This section concerns the pressure needed for the minimum direct gap of CsAgO (I4/mmm) to reach 1.362 eV, within a tolerance of 0.010 eV. I ran WC calculations in FLEUR at successive settings. All calculations start from structures that I relaxed previously with PBEsol. Calculations can be carried out only at the following settings: 0, 2, 4 and 6 GPa.

My first run used 0 GPa and gave a value of 1.431 eV. Starting from an extreme setting gave a value that was too high. With every remaining setting on one side, 4 GPa was tried next, and the result was 1.250 eV.

A straight line through the last two runs reaches the target at about 1.5 GPa. The nearest available setting is 2 GPa, which gave 1.359 eV. This is close enough to 1.362 eV to fall within the tolerance, so no further runs were needed.